We are looking among 10 crystals of three elements for one with a minimum direct gap of 2.907 eV, give or take 0.100 eV. Each candidate is calculated separately with LAK in VASP.

For each candidate, the mean nearest-neighbour distance is already known from earlier calculations, as listed here.

| candidate | mean nearest-neighbour distance (Å) |
|---|---|
| CaCO3 (R-3c) | 1.5064 |
| TlSbO3 (R-3) | 2.1181 |
| Si2GeN4 (P2_1/m) | 1.7470 |
| LaOF (P4/nmm) | 2.4016 |
| MgCdS2 (P-4m2) | 2.4877 |
| CaTiO3 (cubic perovskite) | 2.1030 |
| LiAlSi (half-Heusler) | 2.5623 |
| Sr2HfO4 (I4/mmm) | 2.1719 |
| RbAlO2 (Fd-3m) | 2.1379 |
| In4As3P (Cm) | 2.6436 |

In earlier results for crystals of three elements, the minimum direct gap was mostly smaller where the mean nearest-neighbour distance was larger. This tells us which candidate to try next. The first candidate is RbAlO2, and its minimum direct gap comes out as 4.283 eV. That is too high, so the next pick has a larger mean nearest-neighbour distance: MgCdS2, at 2.4877 Å. It gives 2.883 eV. That is close enough to 2.907 eV. This crystal is the answer, and the search took two runs.